**A search through crystals of space group Cm for a given effective hole mass**

Which of 11 crystals of space group Cm has an effective hole mass of 0.339 mₑ, within 0.020 mₑ? To find out, the effective hole mass is calculated with r2SCAN+D3(BJ) in GPAW 26.7.0, one candidate at a time. The table below gathers the minimum direct gap of each candidate, taken from earlier calculations.

| candidate | minimum direct gap (eV) |
|---|---|
| W4SeS7 | 1.7 |
| AlGa3P4 | 2.2 |
| Ga2In2Se3S | 1.1 |
| W4Se7S | 1.6 |
| ZnCdBr2Cl2 | 4.0 |
| Ga5InS6 | 2.0 |
| Ga6Te2Se3S | 1.2 |
| Hf2TiSe3S3 | 0.6 |
| AlB3P4 | 1.0 |
| In6Te2Se3S | 0.8 |
| Al6Te2Se3S | 1.6 |

For crystals of space group Cm, previous calculations show that those with a larger minimum direct gap usually also have a larger effective hole mass, and the search makes use of this trend. The first candidate is Hf2TiSe3S3, and its effective hole mass comes out at 0.261 mₑ. The value lies below the target. A larger minimum direct gap is needed, and In6Te2Se3S, with 0.8 eV, gives 0.255 mₑ. With In6Te2Se3S, the value went the wrong way, which shows that the minimum direct gap is not the only thing that matters. Even so, the search carries on. Since the value is below the target, the search moves to a crystal with a larger minimum direct gap, namely Ga2In2Se3S (1.1 eV), which gives 0.287 mₑ. Since the value is below the target, the search moves to a crystal with a larger minimum direct gap, namely Ga6Te2Se3S (1.2 eV), which gives 0.349 mₑ. The search ends with Ga6Te2Se3S, which gives 0.349 mₑ, close enough to 0.339 mₑ, after four runs in all.